This memo sets out a search for the strain along [001] under uniaxial stress giving PbTiO3 (P4mm) a mean nearest-neighbour distance of 2.0048 Å within 0.0009 Å, using PBEsol calculations in VASP. The settings that can be calculated are -4.5, -3, -1.5 and 0 %. Values in between cannot be run.

The first run, at 0 %, gives 1.9990 Å. Starting from an extreme setting produced a value that is too low, so every remaining candidate lies on the opposite side. Running -3 % next yields 2.0104 Å. Drawing a straight line through the two most recent results puts the target near -1.5 %. At -1.5 %, the closest available setting, the result is 2.0043 Å. The result is within tolerance of the target of 2.0048 Å, and the search closes here.